Screening single layers that contain sulfur for a target electron affinity

Task: among 12 single layers that contain sulfur, find one with an electron affinity of 4.262 eV ± 0.040 eV. Each candidate is calculated separately with optB86b-vdW in VASP. The calculations use structures relaxed previously with PBE.

Table: band gap of each candidate, from earlier calculations.

| candidate | band gap (eV) |
|---|---|
| InS | 1.662 |
| PbPS3 | 2.054 |
| W3MoS8 | 1.755 |
| Hf3SeS5 | 1.062 |
| MoS2 | 1.681 |
| HfTiS4 | 0.458 |
| GaS | 2.286 |
| SiPS3 | 1.500 |
| WS2 | 1.821 |
| GaInS2 | 1.844 |
| SnPS3 | 1.599 |
| WMo3S8 | 1.693 |

Guide for the choice: in earlier results for single layers that contain sulfur, the electron affinity was mostly smaller where the band gap was larger.

1. The first candidate is Hf3SeS5, with an electron affinity of 5.208 eV.
2. Since that is too high, GaInS2, with a larger band gap of 1.844 eV, is next. Result: 4.623 eV.
3. Above the target. Next is PbPS3, whose band gap is larger at 2.054 eV, with a result of 4.198 eV.

No crystal was found. Judging by the results and the search rule, the band gap should lie between 1.844 eV and 2.054 eV, yet every remaining candidate falls outside this interval. Closest was PbPS3, with 4.198 eV.